For Pt4Bi7Sb (R3), we vary the biaxial strain in the (0001) plane and calculate the mean nearest-neighbour distance with PBEsol in VASP until it meets 2.7575 Å, within 0.0020 Å. We can run calculations only at -1.6, -0.8, 0, +0.8 and +1.6 %.

The search begins at 0 %, with a result of 2.7403 Å. Because stretching a crystal usually moves its atoms apart, a result that is too low points to +0.8 % as the next setting. That run gives 2.7513 Å.

A straight line through the two latest results meets the target near +1.25 %, so the next run uses +1.6 % and returns 2.7585 Å. This value falls within the tolerance, and the search concludes.

All runs described above appear in the table below, in the order in which they ran.

| strain (%) | mean nearest-neighbour distance (Å) |
|---|---|
| 0 | 2.7403 |
| 0.8 | 2.7513 |
| 1.6 | 2.7585 |